This page records a search for the pressure that brings the lattice parameter a of ZrPbN2 (P3m1) to 3.4610 Å (tolerance 0.0030 Å), using PBE+D3(BJ) in the unnamed plane-wave code. I have 0, 1.5, 3, 4.5 and 6 GPa to choose from when setting up runs, and nothing in between.

I started at 0 GPa, which gives 3.5189 Å.

The result so far is too high. Since pressure usually shortens the lattice parameters, I moved to 1.5 GPa, which gives 3.5031 Å.

Drawing a straight line through the last two results puts the target near 5.5 GPa. So next is 6 GPa, giving 3.4615 Å.

That is within the tolerance, so the search ends here.